Determination of the biaxial strain in the (100) plane that yields a prescribed in-plane stress in ZrSnSe4 (P2/m)

Calculations with PBE+D3(BJ) in VASP are used to find the biaxial strain in the (100) plane for which ZrSnSe4 (P2/m) attains an in-plane stress of 2.8 GPa, to within 0.3 GPa. The settings considered here are restricted to -3, -1.5, +1.5 and +3 %.

The search is begun at -3 %, where -3.2 GPa is found. It is known that more stretching needs more tensile stress. With the current value too low, the calculation was therefore repeated at -1.5 %, which yielded -1.6 GPa. From a straight line through the two most recent results, the target is expected at about +2.6 %. The run is made at +3 %, the nearest available setting, and gives 2.8 GPa. The search ends at +3 %, which gives 2.8 GPa and satisfies the target, after three runs.